### Crystals of space group R3m that contain nitrogen with a target minimum direct gap: a computational search

Among 9 crystals of space group R3m that contain nitrogen, we seek one with a minimum direct gap of 0.662 eV within 0.040 eV. The minimum direct gap is calculated for one candidate at a time with TPSS in VASP. For every candidate, the mean atomic mass is available beforehand and is summarized in the table.

| candidate | mean atomic mass (u) |
|---|---|
| Si4GePbN8 | 36.0 |
| AlPN2 | 21.5 |
| Sc2AlGaN4 | 30.3 |
| Sc2AlInN4 | 36.0 |
| InAlN2 | 42.5 |
| AlBN2 | 16.5 |
| InBN2 | 38.4 |
| B2PN | 16.7 |
| YInN2 | 57.9 |

Earlier results for crystals of space group R3m that contain nitrogen show that those with a higher mean atomic mass mostly have a smaller minimum direct gap. This tendency guides the choice of candidates.

The first candidate is Sc2AlInN4, with a calculated minimum direct gap of 1.665 eV.

The value lies above the target. The next candidate, InAlN2, has a higher mean atomic mass of 42.5 u and gives 0.672 eV.

Accordingly, this is the crystal in question, and the search ends here.